To find a density of 12.312 g/cm³ within 0.300 g/cm³ among 15 crystals that contain nickel, we calculated the candidates one at a time with EAM in LAMMPS 22 Jul 2025. The table below gives the known mean atomic mass of each candidate.

| candidate | mean atomic mass (u) |
|---|---|
| Fe2CoNi (P2/m) | 57.33 |
| TiNi2Pt (Heusler) | 90.08 |
| NiPd (Imma) | 82.56 |
| Fe3Ni4Pd3Pt2 (P2/m) | 92.64 |
| Co2NiAg (P3m1) | 71.11 |
| Fe4CoNi2Pt (P4/mmm) | 74.35 |
| Fe2CoNi (P-6m2) | 57.33 |
| FeNiPdPt (Pmm2) | 104.01 |
| CoNi2Pd2 (R3m) | 77.83 |
| Fe2Co5NiPt8 (I-42m) | 126.61 |
| Fe2CoNi (Pmm2) | 57.33 |
| CoNiPd (P3m1) | 74.68 |
| Fe2CoNi2Pt3 (Pmm2) | 109.16 |
| Fe2Co2NiPt (P4mm) | 80.55 |
| FeNi3Pt (I4mm) | 85.40 |

Among crystals that contain nickel, a higher mean atomic mass has mostly gone with a higher density in earlier results, and the search uses that as a guide.

1. The first candidate is Fe2CoNi2Pt3, with a density of 14.822 g/cm³.
2. Since that is too high, we pick TiNi2Pt, whose mean atomic mass is lower at 90.08 u. Its result is 11.373 g/cm³.
3. Drawing a straight line through the last two points, the target should sit near a mean atomic mass of 95.27 u. Fe3Ni4Pd3Pt2 is nearest among those left, with 92.64 u, and comes out at 12.184 g/cm³.

That matches the target of 12.312 g/cm³, so the search ends here.